The aim here is to find the biaxial strain in the (100) plane at which the mean nearest-neighbour distance of NbCrMo2N4 (P2/m) reaches 2.1452 Å within 0.0020 Å, using PBE calculations in Quantum ESPRESSO. Runs are available at -1.5, 0, +1.5 and +3 % and at no other settings, which means the setting in question can only be one of these.

A first calculation at 0 % yields 2.1290 Å. It is known that stretching a crystal usually moves its atoms apart. With the current value too low, this pointed the search toward +3 %, and the run there gave 2.1589 Å. Drawing a straight line through the two most recent points puts the target at roughly +1.6 %, and the run at +1.5 %, the nearest available setting, yields 2.1448 Å. Since the value is within the tolerance, the search ends at this run, having used three runs in total.